I want the strain normal to the plane of NiPd2PtSi2 (P-4m2) to come to -1.853 %, within 0.200 %, and I search for the biaxial strain in the (100) plane that achieves this with PBEsol calculations in Quantum ESPRESSO. Keep in mind that the calculations cover just -1.5, -0.75, +0.75 and +1.5 %. Values in between were not computed.

Starting at +0.75 %, I obtain -0.898 %. With the value too high, I look at what we know: a crystal that is stretched in a plane usually gets thinner across it. This points me to +1.5 %, and that run gives -1.881 %. That is close enough to -1.853 %, and the search ends.